Pressure and the mean nearest-neighbour distance of BaZrAl2O6 (P4/mmm)

For BaZrAl2O6 (P4/mmm), we look for the pressure at which the mean nearest-neighbour distance equals 2.005 Å within a tolerance of 0.002 Å. The answer is found by running MACE-MPA-0 calculations in MACE 0.3.16 at several settings. The settings available for runs are 0, 2.5, 5 and 10 GPa, and each run uses exactly one of them.

The first run, at 0 GPa, gives 2.020 Å. The value so far was too high, and since pressure usually brings the atoms closer together, the search moved to 2.5 GPa, which gave 2.012 Å. From a straight line through the previous two points, the target should lie at about 4.7 GPa. The run at 5 GPa, the closest setting available, returns 2.004 Å. This meets the target of 2.005 Å within the tolerance, and the search stopped after three runs in total.

The table below lists every run described above in the order in which it was carried out.

```
pressure (GPa)  mean nearest-neighbour distance (Å)
0                                             2.020
2.5                                           2.012
5                                             2.004
```